We look for the biaxial strain in the (001) plane that brings the mean nearest-neighbour distance of AlSb (zinc blende) to 2.6785 Å within 0.0007 Å, calculating with PBEsol in Quantum ESPRESSO. Within this protocol, a run can be made at each of 0, +0.5, +1 and +1.5 %, and at no setting outside this list.

Run 1 is made at 0 %. It gives 2.6653 Å. The value so far is too low. Since stretching a crystal usually moves its atoms apart, the next run moves to +1 %, which gives 2.6742 Å. A straight line through the last two runs reaches the target at about +1.48 %. The nearest available setting is +1.5 %, which gives 2.6785 Å. That is within the tolerance, and no further run is needed.